### Selecting from crystals that contain selenium by volume per atom

Target: a volume per atom of 28.8 Å³ ± 0.8 Å³, sought among 14 crystals that contain selenium. Each candidate is a separate PBE+U calculation in VASP 6.6.1.

For reference, the mean atomic mass of every candidate is given below.

| candidate | mean atomic mass (u) |
|---|---|
| Mn2TeSe2O8 (C2/c) | 40 |
| GaCuSeS (Cc) | 61 |
| ZnSe (zinc blende) | 72 |
| Cs2CoSe2O6 (C2/m) | 53 |
| Ni3SeO6 (P2_1/c) | 35 |
| V3Pb4SeO13 (R3m) | 60 |
| CsGdHgSe3 (Cmcm) | 121 |
| CsGdZnSe3 (Cmcm) | 99 |
| Gd2SeS2 (Pnma) | 92 |
| YVSe2O8 (Aem2) | 35 |
| CsCrSe2O6 (P6_3mc) | 44 |
| Eu2CdSe3 (Pnma) | 109 |
| V2Se2O11 (C2/c) | 29 |
| EuPt2SeS2 (P4_12_12) | 114 |

The choice was guided by earlier results for crystals that contain selenium: where the mean atomic mass is higher, the volume per atom is mostly larger as well.

Starting with V3Pb4SeO13, the calculated volume per atom is 12.9 Å³. The value is below the target, so CsGdHgSe3 is chosen for its higher mean atomic mass of 121 u. Its result is 33.4 Å³. On a linear estimate the target corresponds to a mean atomic mass of about 107 u. Among those left, Eu2CdSe3 lies closest with 109 u. Its result is 28.8 Å³. That matches 28.8 Å³ closely enough, so the search stops after three runs.